Which of these 10 sheets that contain phosphorus has an in-plane Young's modulus of 61.72 N/m, give or take 3.00 N/m? We work through them one by one with PBEsol runs in VASP. Earlier calculations give the mean nearest-neighbour distance for all candidates, collected in this table.

```
candidate  mean nearest-neighbour distance (Å)
B3P2N                                    1.592
AlBP2                                    1.963
PbPTe3                                   2.581
Ga3P2N                                   1.974
InP                                      2.660
Al3P2N                                   1.958
PbPSe3                                   2.378
PbPS3                                    2.224
CdPO3                                    1.718
InBiPCl                                  2.743
```

The choice is guided by earlier results for sheets that contain phosphorus, where a larger mean nearest-neighbour distance mostly came with a lower in-plane Young's modulus.

First candidate: AlBP2, with an in-plane Young's modulus of 82.29 N/m.

Too high, so we chose PbPS3, with a larger mean nearest-neighbour distance of 2.224 Å. It gives 15.27 N/m.

Going by a linear estimate, the target sits at a mean nearest-neighbour distance of about 2.043 Å. We ran Ga3P2N (1.974 Å), the closest left, and got 75.81 N/m.

After three runs, the search ends without a suitable crystal. By the guiding rule and what we've computed, its mean nearest-neighbour distance should lie between 1.974 Å and 2.224 Å. No untried candidate does. The best we got was 75.81 N/m, for Ga3P2N.